We searched 8 crystals of space group Amm2 for one with a Young's modulus of 213.88 GPa, within 9.00 GPa. Each candidate was calculated in turn with PET-OMAD-S in UPET. The table below lists the volume per atom of each candidate from earlier calculations.

| candidate | volume per atom (Å³) |
|---|---|
| Sr3Ca3Zn2Au2 | 29.49 |
| TiSi3C4 | 11.03 |
| ZrSi3C4 | 11.81 |
| Ca2InSb | 29.16 |
| HfV3Si8 | 13.52 |
| HfSi3C4 | 11.71 |
| Zr3HfCN3 | 11.91 |
| Na3LiCr2O8 | 13.25 |

For crystals of space group Amm2, earlier results show that the Young's modulus is mostly lower where the volume per atom is larger. The search made use of this.

For Zr3HfCN3, the first candidate, the Young's modulus is 361.22 GPa. The result exceeds the target. Ca2InSb, with its larger volume per atom of 29.16 Å³, gives 49.08 GPa. The result falls short of the target. HfV3Si8, with its smaller volume per atom of 13.52 Å³, gives 218.14 GPa. The result lies within the tolerance. This crystal is the one sought for a target of 213.88 GPa, found after three runs.